Choosing the biaxial strain in its plane to tune the band gap of Bi2Te2Se (single layer)

At which biaxial strain in its plane does the band gap of Bi2Te2Se (single layer) reach 0.936 eV, within 0.010 eV? Calculations with PBEsol in GPAW answer this. No setting other than -2, -1, 0, +1 and +2 % can be run.

The first run, at 0 %, gives 0.811 eV. The value is too low. With only one point, the direction is unclear, so we try -2 %, which gives 0.931 eV. That is within tolerance, so no further run is needed. The search took two runs.